At which biaxial strain in the (100) plane does the mean nearest-neighbour distance of Al2Ga3In3N8 (Cm) reach 1.996 Å, within 0.002 Å? Calculations with PBE in the unnamed plane-wave code answer this. Only the values -3, -1.5, 0, +1.5 and +3 % can be sampled in the calculations.

A first run at -3 % yields 1.955 Å. The value so far is too low. We know that stretching a crystal usually moves its atoms apart. The next run therefore used 0 %. It gave 1.978 Å.

From a straight line through the last two points, the target lies at about +2.3 %. The run at +3 % gives 1.996 Å. This result lies close enough to the target of 1.996 Å. The search stops after three runs.

Below is the full list of runs, in the order in which they were made.

| strain (%) | mean nearest-neighbour distance (Å) |
|---|---|
| -3 | 1.955 |
| 0 | 1.978 |
| 3 | 1.996 |